# Screening crystals of three elements for a given minimum direct gap

The question here is which of 14 crystals of three elements has a minimum direct gap of 5.24 eV, within 0.30 eV. The minimum direct gap was calculated with G0W0@PBE in VASP, for one candidate at a time. Before these calculations, the structures were relaxed with a different method, PBEsol. Before the search, the mean atomic mass of each candidate was already available. It is listed below.

| candidate | structure | mean atomic mass (u) |
|---|---|---|
| Sc3GaN4 | P4/mmm | 32.58 |
| MgBeO2 | P3m1 | 16.33 |
| MgCO3 | R-3c | 16.86 |
| Ge2Bi2Te5 | Cm | 133.47 |
| LiYO2 | P6_3/mmc | 31.96 |
| InAlN2 | I-42d | 42.45 |
| YScN2 | R3m | 40.47 |
| LiInS2 | P3m1 | 46.47 |
| Pb2SeS | R-3m | 131.36 |
| AlCuO2 | R-3m | 30.63 |
| AlIn2Sb3 | P3m1 | 103.65 |
| CaLiN | Pnma | 20.34 |
| AlB2N3 | I-4m2 | 15.10 |
| BeSeO4 | I-4 | 25.33 |

In earlier results for crystals of three elements, the mean atomic mass and the minimum direct gap mostly move in opposite directions, so that a higher mean atomic mass goes with a smaller minimum direct gap. We use this to pick candidates. For the first candidate, Pb2SeS, the calculation yields a minimum direct gap of 0.63 eV. Since the result is too low, we moved to a lower mean atomic mass and calculated LiInS2 (46.47 u), obtaining 1.98 eV. The value lies below the target. A crystal with a lower mean atomic mass is therefore next: AlB2N3, whose mean atomic mass is 15.10 u. It gives 5.11 eV. This crystal therefore meets the requirement, and no further candidates need to be calculated.